The target is a maximum zone-centre phonon frequency without LO shift of 366 cm⁻¹, with a tolerance of 20 cm⁻¹. The candidates are 8 crystals that contain tantalum. The maximum zone-centre phonon frequency without LO shift comes from PBE calculations in SIESTA 5.4.2, one crystal at a time. For each candidate, the volume per atom is known from earlier calculations. The values follow.

| candidate | structure | volume per atom (Å³) |
|---|---|---|
| TaSi2 | Fddd | 14.794 |
| ScTaS2 | P-3m1 | 16.385 |
| TaNb | CsCl type | 18.263 |
| TaP | WC type | 15.967 |
| TaNb2W | F-43m | 17.545 |
| TaCd2BiO6 | R-3 | 14.189 |
| Ta3Nb | Fm-3m | 18.232 |
| Ba2TaGaO6 | P4/mmm | 13.773 |

Earlier results for crystals that contain tantalum show that a larger volume per atom mostly goes with a lower maximum zone-centre phonon frequency without LO shift. This guides the choice of candidates.

First candidate: TaSi2, with a maximum zone-centre phonon frequency without LO shift of 421 cm⁻¹. This is too high. A crystal with a larger volume per atom is next: TaP, with 15.967 Å³. It gives 360 cm⁻¹. The search ends with this crystal, after two runs. Its result is within the tolerance.